The aim is to find, among 9 crystals of space group Cmcm that contain oxygen, a crystal whose band gap is 3.048 eV, to within 0.200 eV. Candidates are calculated one after the other using GLLB-SC in GPAW. The crystal structures were relaxed with PBEsol before these calculations.

The table below gives the known mean atomic mass for each candidate.

| candidate | mean atomic mass (u) |
|---|---|
| Pb2O3 | 92 |
| BiPO4 | 51 |
| KAuO2 | 67 |
| SrCaTi2O6 | 32 |
| PbZrO3 | 69 |
| CuAgO | 62 |
| RbAuO2 | 79 |
| NaAuO2 | 63 |
| SrZrO3 | 45 |

Earlier results for crystals of space group Cmcm that contain oxygen show that those with a higher mean atomic mass mostly have a smaller band gap, which helps guide the choice.

The first crystal calculated is PbZrO3. Its band gap is 3.996 eV. That is above the target. Next comes RbAuO2, with a higher mean atomic mass of 79 u, and it gives 3.066 eV. That matches 3.048 eV within the tolerance, so this crystal is the one sought, found after two runs.